Which biaxial strain in the (100) plane gives SiO2 (rutile) a minimum direct gap of 5.70 eV, within 0.05 eV? We find out by calculation with PBE in FLEUR MaX-R8.1. The geometries come from an earlier relaxation with PBEsol. Only the settings -2, -1, 0, +1 and +2 % are open to us.

The first run, at +1 %, gives 5.15 eV. This value is too low. One run does not show which way to go. So a second run is made at 0 %, and it gives 5.37 eV.

Right direction, not yet far enough. The run at -1 % yields 5.61 eV. The direction was correct. The step was too short. At -2 %, further along, the value is 5.86 eV. The target of 5.70 eV is bracketed by -2 % and -1 %. There is no setting between these two. Neither result is within the tolerance. We report -1 % as closest, with 5.61 eV. A straight line between the two results hits the target at roughly -1.4 %.